Here's the question. At what pressure does the volume per atom of FePt3 (P4/mmm) reach 14.30 Å³, within 0.02 Å³? We answer it with SevenNet-0 calculations in SevenNet. Runs are possible at 0, 1.5, 3, 4.5 and 6 GPa. That's the full list.

Start with 3 GPa. It comes out at 14.46 Å³. So far the value is too high. We know that pressure lowers the volume per atom. So the next setting is 4.5 GPa. It gives 14.39 Å³. A linear estimate from the last two runs says about 6.4 GPa. Closest available is 6 GPa. It gives 14.31 Å³. 14.31 Å³ at 6 GPa. That's close enough to 14.30 Å³, and we stop after three runs.